Among 9 films with (001) faces, we search for an electron affinity of 0.611 eV, with a tolerance of 0.100 eV. The electron affinity is calculated for one candidate after another, with TPSS in VASP 6.6.1. The structures used here come from an earlier relaxation with PBE. The table below lists the band gap of each candidate. These values come from earlier calculations.

| candidate | crystal structure | film | band gap (eV) |
|---|---|---|---|
| ScInN2(001) | – | 9 Å, In at the surface | 0.4 |
| KF(001) | rock salt | 8.1 Å | 5.3 |
| SnS2(001) | Fd-3m | 13.2 Å | 1.0 |
| LaNbO4(001) | I4_1/a | 11.7 Å | 4.0 |
| Zr3Ti3S4O8(001) | – | 8 Å, S at the surface | 1.5 |
| MgF2(001) | rutile | 10.8 Å | 6.3 |
| Zr3Ti3Se4O8(001) | – | 8 Å, Se at the surface | 1.1 |
| ZrTiO4(001) | – | 8 Å, O at the surface | 2.6 |
| MgTi2O5(001) | Cmcm | 10.1 Å | 2.3 |

For films with (001) faces, earlier results show that the band gap and the electron affinity mostly move in opposite ways. So a larger band gap points to a smaller electron affinity. I chose candidates with this in mind.

First we calculate Zr3Ti3Se4O8(001). It gives 5.180 eV.

The value is too high, so the next crystal needs a larger band gap. We try KF(001) (5.3 eV) and get 0.664 eV.

This is within the tolerance of the target. So this is the crystal we were looking for.